Which of 11 crystals that contain indium reaches a band gap of 1.102 eV, within 0.070 eV? To answer this, I computed the band gap of one candidate at a time with HSE06 in VASP. For the geometries, I used structures relaxed beforehand with a different method, r2SCAN.

The mean atomic mass of each candidate is already known and is listed in the table below.

| candidate | mean atomic mass (u) |
|---|---|
| AlGa3In2Sb2As4 (C2) | 84.1 |
| GaIn4Sb4As (Cm) | 109.1 |
| In5AuSe8 (F-43m) | 100.2 |
| YSc2In2N5 (I4/mmm) | 47.8 |
| AlGa2In2Sb5 (R3m) | 100.5 |
| In2SbAs (P-6m2) | 106.6 |
| AlInSbN (P-4m2) | 69.4 |
| ScInTe2 (R-3m) | 103.7 |
| In2BP3 (I-4m2) | 55.6 |
| YSc3In2N6 (Amm2) | 44.8 |
| ZnIn2SnO6 (P-6m2) | 51.0 |

I chose candidates using a trend seen in earlier results for crystals that contain indium: those with a higher mean atomic mass mostly have a smaller band gap. My first calculation was for GaIn4Sb4As, giving 0.246 eV. That is too low. Moving to a lower mean atomic mass, I calculated AlInSbN, whose mean atomic mass is 69.4 u, and found 0.000 eV. With AlInSbN, the value went the wrong way, despite the rule of thumb. I conclude that the mean atomic mass is not all that counts, and I continued with the remaining candidates. Since the result is below the target, the next candidate was YSc3In2N6, with a lower mean atomic mass of 44.8 u. This gave 1.828 eV. A straight line through the last two results puts the target at a mean atomic mass of about 54.6 u. Of the remaining candidates, In2BP3 comes closest, at 55.6 u, and it gave 1.071 eV. This crystal is therefore the one I was looking for.